We search 11 films with (010) faces for a band gap of 2.874 eV, allowing a tolerance of 0.090 eV. Each candidate is treated individually with Quantum ESPRESSO 7.5 at the PBEsol level. Previously calculated values of the mean nearest-neighbour distance are available for all candidates and are reported in the table that follows.

```
candidate      crystal structure                    film  mean nearest-neighbour distance (Å)
W2Mo(010)                   Fmmm                   6.7 Å                               2.6649
TiSiN2O(010)                  Cc                  11.6 Å                               1.6981
SiGeN2O(010)                  Cc                   5.6 Å                               1.6758
CoPt2Ir(010)                   –  8 Å, Co at the surface                               2.5542
SiGeO4(010)                   Pc                  21.2 Å                               1.6532
CrF2(010)                 P2_1/c                   6.9 Å                               1.9575
AlGaInP3(010)                 Cm                   3.9 Å                               2.3280
Zn2NCl(010)               Pna2_1                   7.3 Å                               1.9541
CoNiPt(010)                 Imm2                   7.2 Å                               2.4725
AlGaBP3(010)                Imm2                   3.6 Å                               2.1008
ZrNb3(010)                  Cmmm                   9.6 Å                               2.8085
```

As earlier results for films with (010) faces show, candidates whose mean nearest-neighbour distance is larger usually have a band gap that is smaller. The search is steered by this trend.

The search starts with AlGaBP3(010), which gives 1.220 eV.

This result is too low, so a crystal with a smaller mean nearest-neighbour distance is chosen next: SiGeO4(010), with a mean nearest-neighbour distance of 1.6532 Å. It gives 2.912 eV.

Its result meets the target of 2.874 eV, so this is the crystal that was looked for.